To find which of 11 crystals of three elements has a band gap on the k-point mesh of 1.07 eV within 0.09 eV, candidates are calculated singly with PBE+U in VASP. Gaps under 0.1 eV are given as zero.

Below is the formation energy of each candidate, taken from earlier calculations.

\begin{tabular}{lr}
\hline
candidate & formation energy (eV/atom) \\
\hline
VCr3F12 (I4/mmm) & -3.074 \\
Gd4InIr (F-43m) & -0.514 \\
EuAsP9 (Cmc2\_1) & -0.235 \\
Li4Fe2O5 (C2/c) & -1.837 \\
La3VO7 (Cmcm) & -3.464 \\
Cr4Bi2O9 (Pbam) & -1.967 \\
EuAlAu (Pnma) & -0.640 \\
GdIr9Ge2 (I4\_1/amd) & -0.140 \\
Ba2Mn3O5 (C2/m) & -2.320 \\
K3CoF6 (I4/mmm) & -2.753 \\
Co3PO7 (R3m) & -1.716 \\
\hline
\end{tabular}

Earlier results for crystals of three elements show that those with a higher formation energy mostly have a smaller band gap on the k-point mesh. This trend guided the choice of candidates. First, K3CoF6 is calculated: 2.20 eV. Since the value is above the target, Co3PO7 is chosen for its higher formation energy of -1.716 eV/atom. Its result is 1.12 eV. This crystal meets the target of 1.07 eV, so the search stops here.